# Finding the pressure that gives NaBr (rock salt) a chosen band gap

The target is a band gap of 4.136 eV for NaBr (rock salt), within 0.040 eV. The setting to vary is the pressure. Each run uses LDA in PySCF. All structures had been relaxed with PBE before this step. Only the following settings can be computed: 0, 2, 4, 6 and 8 GPa.

First run: at 0 GPa, the value is 3.633 eV. An extreme setting was tried first. The value there is too low. Only one direction is left open. Setting 4 GPa is run next. It yields 4.074 eV. The value moved toward the target but fell short of it. We go further, to 6 GPa. The result is 4.251 eV. The target 4.136 eV lies between the results for 4 GPa and 6 GPa. No setting exists between these two. Neither result is within the tolerance. The best available is 4 GPa, giving 4.074 eV. A line through both results meets the target at roughly 4.7 GPa.